The aim is the strain along [110] under uniaxial stress at which the volume per atom of SnPb3Te3Se (P4/mmm) comes to 31.564 Å³, within 0.030 Å³. The runs use PBEsol in VASP 6.6.1. The accessible settings are limited to -1, -0.5, 0, +0.5 and +1 %.

Run one, at -1 %: 31.293 Å³. It is known that stretching a crystal usually gives it more volume. The value so far is too low, so the search continues with -0.5 %, which yields 31.437 Å³. A straight line through the last two runs reaches the target at about -0.06 %. The nearest available setting, 0 %, gives 31.583 Å³. That result meets the target of 31.564 Å³ within the tolerance. The search stops after three runs.